Among 8 crystals of three elements, a crystal with a volume per atom of 10.94 Å³ within 0.20 Å³ is sought. The volume per atom is calculated for one candidate at a time, with PBE+U in VASP. The table below lists the known mean atomic mass of each candidate.

| candidate | structure | mean atomic mass (u) |
|---|---|---|
| CsMgF3 | cubic perovskite | 43 |
| SrV7O12 | R-3 | 32 |
| BaCr4O9 | P-6c2 | 35 |
| Rb3Mn8O17 | Cm | 35 |
| La8Mn4O17 | C2 | 55 |
| Li2MnF5 | C2/c | 20 |
| YV2O6 | C2 | 32 |
| CrTl2O3 | Cmcm | 85 |

A trend is known from earlier results for crystals of three elements: a higher mean atomic mass mostly goes with a larger volume per atom. It is applied here to guide the choice.

Calculation of the first candidate, CsMgF3, yields 15.32 Å³.

As the last value lies above the target, Li2MnF5, with a lower mean atomic mass of 20 u, follows. It yields 11.09 Å³.

This is the crystal that was looked for. The search is concluded after two runs.